### Finding the pressure at which Sc3V3Bi2 (Amm2) reaches a target volume per atom

Target: a volume per atom of 20.23 Å³ ± 0.03 Å³ for Sc3V3Bi2 (Amm2). Runs with PET-OMat-S in UPET vary the pressure until the target is met. Runs are possible only at 0, 0.5, 1 and 2 GPa.

The first try uses 0 GPa and yields 20.36 Å³. The value so far is too high. Since pressure lowers the volume per atom, the next run uses 1 GPa. It gives 20.08 Å³.

A linear estimate places the target at about 0.46 GPa. Since 0.5 GPa is the nearest available setting, the next run uses it and gives 20.22 Å³. This meets the target of 20.23 Å³ within the tolerance, and the search stops.